Tuning the band gap of GaSBr (Pmmn) by strain along [010] under uniaxial stress

This search varies the strain along [010] under uniaxial stress for GaSBr (Pmmn). The target is a band gap of 1.42 eV, give or take 0.01 eV. The calculations use PBE+D3(BJ) in Quantum ESPRESSO 7.5. The settings available for runs are -3.6, -2.4, -1.2 and 0 %, and no others.

A run at 0 % comes first. It gives 1.45 eV. The first run at an extreme setting gave a value that was too high. This leaves settings on one side only. We therefore try -2.4 %. The result is 1.36 eV. Drawing a straight line through the last two results gives about -0.8 %. The nearest setting we can use is -1.2 %. There the value is 1.42 eV. The result lies within the tolerance. No further runs are needed.

All runs described above are listed here in order.

| strain (%) | band gap (eV) |
|---|---|
| 0 | 1.45 |
| -2.4 | 1.36 |
| -1.2 | 1.42 |